### A wanted formation energy among crystals of space group P6_3/mmc that contain rhenium

Among 10 crystals of space group P6_3/mmc that contain rhenium, I want one whose formation energy is 0.198 eV/atom, within 0.030 eV/atom. I run PET-OMat-S in UPET 0.3.1, one candidate after another.

I start from the mean nearest-neighbour distances calculated earlier for each candidate.

```
candidate  mean nearest-neighbour distance (Å)
Fe3Re                                   2.5000
Ba3ReH7                                 2.1144
ReP2                                    2.3938
Ga2Re                                   2.5282
Sr3ReH7                                 2.0434
Mg3ReH7                                 1.8385
ReB2                                    1.9613
CoRe3                                   2.6784
Ca3ReH7                                 1.9772
Al2Re                                   2.5476
```

Among crystals of space group P6_3/mmc that contain rhenium, a larger mean nearest-neighbour distance has mostly gone with a higher formation energy in earlier results. This guides my choice.

Mg3ReH7 comes first. It gives −0.260 eV/atom.

Too low a result was obtained, and the next candidate, ReP2, was picked for its larger mean nearest-neighbour distance of 2.3938 Å. Its result is 0.225 eV/atom.

So this is the one, and I stop here.